## Target band gap: a search through crystals that contain selenium

The question was which of 14 crystals that contain selenium came to a band gap of 2.15 eV, within 0.07 eV. Candidates were calculated one after the other with PBEsol+D3(BJ) in GPAW. Geometry: relaxed with PBEsol prior to the calculations recorded here.

Listed below is the mean atomic mass of each candidate, known in advance.

| candidate | mean atomic mass (u) |
|---|---|
| Mg2Zn2SeS3 (P3m1) | 44 |
| Na6AsPSe4S4 (P1) | 43 |
| ZnHgSeS (P3m1) | 94 |
| BiSbTe2Se2 (Cm) | 124 |
| K4SeS (R-3m) | 45 |
| MgPbSeC (R3m) | 81 |
| AlGaSe3 (R-3c) | 67 |
| BeAg2SnSe4 (I-42m) | 82 |
| MgSiSeC (R3m) | 36 |
| MgCd2Se3 (Imm2) | 81 |
| Zn3CdSeS3 (R3m) | 60 |
| GeSnSe2S2 (C2) | 69 |
| ZnHgSe2 (P3m1) | 106 |
| CaBeSeS (P3m1) | 40 |

Earlier results for crystals that contain selenium showed that those with a higher mean atomic mass mostly had a smaller band gap. This guided the choice of candidates.

A first calculation on MgCd2Se3 gave a band gap of 1.09 eV. Since the value was too low, the next candidate needed a lower mean atomic mass. K4SeS, at 45 u, was run and gave 2.16 eV. Its result lay within the tolerance, so this was the crystal looked for. The search ended after two runs.